Which biaxial strain in the (001) plane gives Si5SnC6 (Cm) a band gap of 1.46 eV within 0.01 eV? Runs with PBE in CP2K answer this. Only the settings -3, -2, -1 and 0 % are available for runs.

Starting at 0 %, the result is 1.56 eV.

-2 % is tried next, as the first run, made at the outermost setting, came out too high and left settings on one side only. Result: 1.46 eV.

The search is complete after two runs, as this result lies within tolerance.